Searching crystals of space group P4/nmm for a target mean nearest-neighbour distance

Among 14 crystals of space group P4/nmm, one with a mean nearest-neighbour distance of 2.507 Å is sought. The tolerance is 0.050 Å. Candidates are calculated one after the other with PBE in GPAW. The mean atomic mass needs no calculation here. The known values are listed below.

| candidate | mean atomic mass (u) |
|---|---|
| YMnAs2 | 73.4 |
| NaCuTe | 71.4 |
| FeNi | 57.3 |
| ZrGeTe | 97.2 |
| LiFeP | 31.3 |
| TaNb | 136.9 |
| MnWAs | 104.6 |
| MoO3 | 36.0 |
| TiAu | 122.4 |
| NaAuTe | 115.9 |
| NaAgPdH4 | 34.5 |
| LaMnSi | 74.0 |
| CeAsS | 82.4 |
| NaAgTe | 86.2 |

Among crystals of space group P4/nmm, a higher mean atomic mass mostly goes with a larger mean nearest-neighbour distance. Earlier results show this. The choice of candidate follows from it.

A first calculation for LaMnSi gives 2.630 Å.

The result is too high. Next comes FeNi, with a lower mean atomic mass of 57.3 u. Its value is 2.494 Å.

That is the crystal looked for. No further candidates are needed.